We have 10 crystals with the cubic perovskite structure, and we want the one whose elastic constant C44 comes to 77 GPa, give or take 4 GPa. Each candidate gets its own PET-OMat-S calculation in UPET. Earlier calculations give us the mean nearest-neighbour distance of every candidate, as listed here:

| candidate | mean nearest-neighbour distance (Å) |
|---|---|
| CsCuCl3 | 2.695 |
| YTiS3 | 2.529 |
| ScAlO3 | 1.974 |
| KSnF3 | 2.559 |
| SrTiO3 | 2.135 |
| CaTiO3 | 2.105 |
| CsSrI3 | 3.507 |
| BaCrO3 | 2.156 |
| SrSnO3 | 2.226 |
| BaTiO3 | 2.184 |

To choose the next candidate, we lean on earlier results for crystals with the cubic perovskite structure, which show that those with a larger mean nearest-neighbour distance mostly have a lower elastic constant C44. First up is BaTiO3, with an elastic constant C44 of 118 GPa. Too high. KSnF3, whose mean nearest-neighbour distance is 2.559 Å, is larger in mean nearest-neighbour distance and gives 8 GPa. From the last two results, a straight line says we need a mean nearest-neighbour distance of roughly 2.324 Å. Among the remaining crystals, SrSnO3 is nearest with 2.226 Å. Its result is 79 GPa. That settles it: this is the crystal we were looking for, found after three runs.